### Finding the pressure for a target band gap in KH (rock salt)

At which pressure does the band gap of KH (rock salt) come to 3.22 eV, within 0.01 eV? This is answered with calculations in VASP 6.6.1, using PBEsol. Runs can be carried out at 0, 1.5, 3 and 6 GPa and at no other settings.

The search starts at 0 GPa. The result is 3.25 eV. With the starting setting at the edge of what is available and its result above the target, the search can only proceed in one direction. It moves to 1.5 GPa, where the calculation returns 3.22 eV. This is within the tolerance of the target. The search stops here.